Goal: find one of 12 crystals that contain sodium with a density of 3.17 g/cm³, within 0.08 g/cm³. Candidates are calculated one by one with PET-OMat-S+D3(BJ) in UPET 0.3.1.

Each candidate's mean atomic mass is already known. It is listed below.

\begin{tabular}{lrr}
\hline
candidate & structure & mean atomic mass (u) \\
\hline
NaCl & zinc blende & 29 \\
NaF & rock salt & 21 \\
Cs2NaAlCl6 & Fm-3m & 53 \\
Na2AlNiF7 & Imma & 24 \\
NaLiMg2F6 & Amm2 & 19 \\
CsNaPb2I6 & P4/mmm & 133 \\
NaIn2AgSe4 & I-4 & 85 \\
NaInSe2 & I-42d & 74 \\
Na2CdSe2 & Ibam & 63 \\
Na2PtO6 & R-3 & 37 \\
KNa2Nb3S9 & P3m1 & 43 \\
NaAlSi2O6 & C2/c & 20 \\
\hline
\end{tabular}

Earlier results for crystals that contain sodium show that those with a higher mean atomic mass mostly have a higher density. This guides the choice. First we calculate Na2CdSe2. The density is 4.16 g/cm³. Too high. We pick a candidate with a lower mean atomic mass, NaCl (29 u). The result is 1.67 g/cm³. A straight line through the last two results points to a mean atomic mass of about 49 u. So Cs2NaAlCl6, with 53 u, is next. This gives 3.24 g/cm³. This crystal meets the target of 3.17 g/cm³. The search ends here.